**Looking through crystals of three elements for a target minimum direct gap**

Here is how I searched the 9 crystals of three elements for one with a minimum direct gap of 4.7 eV, to within 0.1 eV. Each minimum direct gap was calculated separately with r2SCAN+rVV10 in VASP. I should add that the structures used here had already been relaxed with r2SCAN.

The mean atomic mass was known beforehand for all candidates, and I have listed it in the table below.

```
candidate  structure  mean atomic mass (u)
Hf3TiO8         Immm                    59
TlAsF6           R-3                    49
TiSiO4            P2                    23
CaCN2           R-3m                    20
AgSbS2          C2/c                    73
Ca2SiO4       P6_3mc                    25
HfSn3O8        I-42m                    55
Al3Ga4As7         Cm                    63
Mg2SeS        P4/mmm                    40
```

In earlier results for crystals of three elements, the ones with a higher mean atomic mass mostly have a smaller minimum direct gap, so I picked candidates with that in mind.

To begin with I took Hf3TiO8, which gave 3.0 eV. Since the result was below the target, I moved to Ca2SiO4, with a lower mean atomic mass of 25 u, and got 3.7 eV. This was too low, which called for a lower mean atomic mass. I chose CaCN2 at 20 u, and the result was 4.7 eV. This is therefore the crystal the search was meant to find, reached after three runs.